The aim was to find the pressure at which FeCo (CsCl type) has a Fermi velocity of 6.37 ×10⁵ m/s, to within 0.03 ×10⁵ m/s, using r2SCAN calculations in VASP. The available runs are restricted to 0, 5, 10 and 15 GPa, and intermediate settings were not computed.

At 0 GPa, the starting point, the result is 6.61 ×10⁵ m/s. With the first run at an extreme setting giving too high a value, there was only one way to go, and 5 GPa was run next, giving 6.37 ×10⁵ m/s. This lies within the tolerance around the target of 6.37 ×10⁵ m/s, so the search ends after two runs.